The aim here is to find the biaxial strain in the (001) plane for which MgSiO3 (C2/c) has a band gap of 5.46 eV, to within 0.01 eV. Calculations were carried out with VASP at the r2SCAN level. Runs are available at -3, -1.5, 0, +1.5 and +3 % and at no other settings.

At 0 %, the calculated value is 5.48 eV. As the result lies above the target and one point alone does not show which way to proceed, we tried +1.5 % next, obtaining 5.41 eV. The search ends without a setting inside the tolerance. The results for 0 % and +1.5 %, which are neighbours in the list of available settings, bracket the target of 5.46 eV. The nearer result is that for 0 %, namely 5.48 eV, and a straight line between the two would meet the target at about +0.4 %.